# Exercise: choosing among films that contain cadmium by ionisation energy

Which of these 11 films that contain cadmium reaches an ionisation energy of 6.251 eV, within 0.060 eV? Candidates are calculated singly with SCAN in VASP. All crystal structures had first been relaxed with r2SCAN.

From earlier calculations, the candidates have the following values of band gap.

```
candidate         crystal structure    film  band gap (eV)
CdPb4Te4S(11-20)                R3m   6.6 Å          0.410
CdGeAs2(110)                  I-42d   8.6 Å          0.744
Cd3SeS2(010)                   Imm2  12.6 Å          1.613
CdS(110)                zinc blende  12.4 Å          1.857
Cd2TeSe(11-20)                 P3m1   4.4 Å          2.479
MgCd2S3(010)                   Imm2  18.4 Å          2.330
CdTe(11-20)                wurtzite  13.8 Å          1.621
Cd2HgS3(11-20)                 P3m1   6.2 Å          1.667
Cd2HgTeS2(11-20)               P3m1   8.6 Å          1.406
Cd2HgTe2S(010)                 Imm2   4.5 Å          1.590
V2CdO6(010)                    C2/m   3.6 Å          2.874
```

Use the trend found earlier for films that contain cadmium: a larger band gap mostly means a higher ionisation energy.

First, CdTe(11-20). Its ionisation energy comes out as 5.554 eV.

The result is below the target, so we move to a larger band gap and take MgCd2S3(010), at 2.330 eV. Result: 6.562 eV.

A straight line through the last two results puts the target at a band gap of about 2.111 eV. Of the crystals left, CdS(110) comes nearest (1.857 eV), and it gives 6.276 eV.

The search ends here: this crystal is the one sought, after three runs.